For LiGa2Ir (Heusler), the aim is to find the pressure at which the entropy at 298 K comes to 30.2 J/(K·mol of atoms) within 0.2 J/(K·mol of atoms). Calculations with PET-OMAD-S, carried out in UPET 0.3.1, settle the matter. Runs are possible at no settings other than 0, 3, 6, 9 and 12 GPa, so the question can be answered only to within the spacing of this set.

We begin at 3 GPa, where the calculation gives 31.8 J/(K·mol of atoms). The result exceeds the target. With only one run it is not yet known which way the setting should change, so a second run follows at 6 GPa, and it yields 31.0 J/(K·mol of atoms). A straight line through the last two runs reaches the target at about 9.0 GPa. The nearest available setting is 9 GPa, which gives 30.2 J/(K·mol of atoms). The value is within the tolerance, so the search stops at this point.